Screening films with (11-20) faces for a target surface energy

Aim: a crystal among 10 films with (11-20) faces with a surface energy of 0.400 J/m², within 0.080 J/m². Method: PBE in the unnamed plane-wave code, one candidate at a time.

For each candidate the mean nearest-neighbour distance is available from earlier calculations and is listed here.

```
candidate,crystal structure,film,mean nearest-neighbour distance (Å)
CdSnTeSe(11-20),R3m,4.3 Å,2.6903
ScInN2(11-20),R-3m,4.9 Å,2.2090
Al4BiSbAs2(11-20),R3m,10.7 Å,2.5330
ZnSiN2(11-20),P3m1,4.6 Å,1.7613
Cd2Hg2Te3Se(11-20),R3m,11.6 Å,2.7617
GeC(11-20),R-3m,9.8 Å,1.7378
MgZnSe2(11-20),R3m,12.4 Å,2.4791
Al2AsP(11-20),R-3m,16.4 Å,2.5070
HfTaNb2N4(11-20),P3m1,6.0 Å,2.0800
ZnCdTe2(11-20),P3m1,11.3 Å,2.7071
```

Earlier results for films with (11-20) faces show that those with a larger mean nearest-neighbour distance mostly have a lower surface energy. I use this to guide the choice of the next candidate.

My first calculation is for GeC(11-20). It gives 1.299 J/m². Since the result exceeds the target, I choose ScInN2(11-20), with a larger mean nearest-neighbour distance of 2.2090 Å. It yields 2.138 J/m². The result for ScInN2(11-20) moved away from the target, against the rule of thumb. The mean nearest-neighbour distance is clearly not all that counts. I continue the search. Since the result exceeds the target, I choose Cd2Hg2Te3Se(11-20), with a larger mean nearest-neighbour distance of 2.7617 Å. It yields 0.151 J/m². A straight line through the last two results puts the target at a mean nearest-neighbour distance of about 2.6924 Å. Among the remaining candidates, CdSnTeSe(11-20) comes nearest (2.6903 Å). It gives 0.077 J/m². For CdSnTeSe(11-20), the value went the wrong way, contrary to the rule of thumb, so the mean nearest-neighbour distance does not decide everything. I go on. With the result below the target, I go to a smaller mean nearest-neighbour distance and calculate Al4BiSbAs2(11-20) (2.5330 Å). It gives 0.469 J/m². With this crystal the target is met, and I end the search after five runs.